Calculations with rVV10 in the unnamed code are used to find which of 9 point defects in crystals that contain chlorine has a defect formation energy of 3.87 eV, within 0.20 eV. They are made for one candidate at a time. Previous calculations provide the maximum shift of a host atom for all candidates. They are shown in the table that follows.

| candidate | crystal structure | defect | max. shift of a host atom (Å) |
|---|---|---|---|
| PaCl5 | C2/c | Cl vacancy (site 1 of 3), cell of 35 atoms | 0.83 |
| CoCl2 | C2/m | Cl vacancy, cell of 35 atoms | 0.26 |
| Ru2Br3Cl3 | Amm2 | Br vacancy (site 2 of 2), cell of 31 atoms | 0.19 |
| Ag2ReCl6 | R-3 | Ag vacancy, cell of 35 atoms | 0.38 |
| MoCl3 | C2/m | Mo vacancy, cell of 31 atoms | 0.22 |
| CrCl3 | R-3 | Cl vacancy, cell of 31 atoms | 0.18 |
| Mg2FeBr5Cl | P3m1 | Mg vacancy (next to 6 Br), cell of 35 atoms | 0.09 |
| BiCl | C2/m | Bi vacancy (3-fold site), cell of 23 atoms | 1.53 |
| MgCl2 | CdI2 type | Mg vacancy, +1% biaxial strain in the (0001) plane, cell of 26 atoms | 0.05 |

Within point defects in crystals that contain chlorine, earlier results show a larger maximum shift of a host atom mostly paired with a lower defect formation energy, and this is what guides the choice here.

Starting with the Cl vacancy in CoCl2, we find a defect formation energy of 1.20 eV.

Since the value is too low, the next candidate is the Mg vacancy in MgCl2, with a smaller maximum shift of a host atom of 0.05 Å. Its result is 7.81 eV.

A straight line through the last two results puts the target at a maximum shift of a host atom of about 0.18 Å. Of the remaining candidates, the Cl vacancy in CrCl3 comes nearest, at 0.18 Å, and it gives 1.20 eV.

Joining the last two results by a straight line, we expect the target at a maximum shift of a host atom of about 0.13 Å. Among those left, the Mg vacancy in Mg2FeBr5Cl (0.09 Å) is nearest and gives 5.65 eV.

Taken as a whole, the search leads to a plain conclusion. According to both the results and the rule that steered the search, a crystal meeting the target of 3.87 eV would need a maximum shift of a host atom between 0.09 Å and 0.18 Å. None of the remaining candidates has a maximum shift of a host atom in that range, so no further run followed the four runs already made. Of the crystals computed, the Mg vacancy in Mg2FeBr5Cl came closest, with 5.65 eV.